# Density of states near the Fermi level of Ru2P (antifluorite) as a function of thickness of a film with (111) faces, and where it meets the target

Using r2SCAN in GPAW 26.7.0, I looked for the thickness of a film with (111) faces that brings the density of states near the Fermi level of Ru2P (antifluorite) to 1.342 states/eV per atom, to within 0.009 states/eV per atom. Keep in mind that we can run it at 6.3, 9.5, 12.7 and 15.8 Å, and at no other setting.

I started at 12.7 Å, which gave 1.228 states/eV per atom.

That is too low, and from one run alone it isn't clear which way to go, so the second run was at 6.3 Å. It gave 1.344 states/eV per atom.

That meets the target within the tolerance, so there was no need to go further. In all, the search used two runs.